The biaxial strain in the (001) plane is adjusted until the mean nearest-neighbour distance of CaZrMn2Co2 (Imm2) lies within 0.001 Å of 2.561 Å. Each run uses PBEsol as implemented in Quantum ESPRESSO. The available runs cover the settings -1, 0, +1 and +2 %. No other setting can be run.

The first run, at 0 %, gives 2.578 Å.

This value is too high. A single run does not show which way to go, so a second run is made at +2 %. It gives 2.561 Å. This value is within the tolerance. The search ends after two runs.